The task is to find which of 9 crystals that contain tantalum has an effective hole mass of 1.7 mₑ, within 0.1 mₑ. The effective hole mass is computed with LDA in SIESTA, one candidate at a time. From earlier calculations, the band gap of each candidate is already known:

| candidate | band gap (eV) |
|---|---|
| NaTaO2 (P6_3/mmc) | 1.5 |
| Li7TaS6 (R3) | 1.1 |
| TaAgO3 (cubic perovskite) | 1.7 |
| Li3TaNb2O9 (Cm) | 2.4 |
| YTaO4 (P2/c) | 3.9 |
| Sc2TaNbO8 (Immm) | 2.1 |
| TaBiC2 (R3m) | 0.7 |
| CaTaNO2 (P4mm) | 1.1 |
| Li7TaSe6 (R3) | 0.7 |

For crystals that contain tantalum, previous results indicate that the effective hole mass mostly rises with the band gap: a larger band gap tends to mean a larger effective hole mass. The choice of candidate follows this trend.

The calculation for Li3TaNb2O9, our first candidate, returns 1.5 mₑ. Too low. We move to a crystal with a larger band gap, namely YTaO4 (3.9 eV), which gives 1.8 mₑ. That result is within the tolerance, so this crystal is the one sought.